Finding the share of S replaced by Se that gives W3MoTe2S6 (Pm) a chosen lattice parameter b

Let me now determine at which share of S replaced by Se the lattice parameter b of W3MoTe2S6 (Pm) equals 3.258 Å to within 0.005 Å. I calculate it with r2SCAN+D3(BJ), running VASP. Keep in mind that the only settings I am able to compute are 0, 16.7, 50, 83.3 and 100 %.

The first run, at 83.3 %, gives 3.343 Å. So far the result is too high, but one point alone does not show the direction. At 100 % I obtain 3.359 Å.

The last step went the wrong way, so I try 16.7 %, on the other side. It gives 3.276 Å. The last step went the right way but not far enough, so I go on to 0 %. This gives 3.259 Å. That meets the target 3.258 Å within the tolerance, and I stop.

The table below lists all the runs I have just described, in the order in which I made them.

```
share replaced (%)  b (Å)
83.3                3.343
100                 3.359
16.7                3.276
0                   3.259
```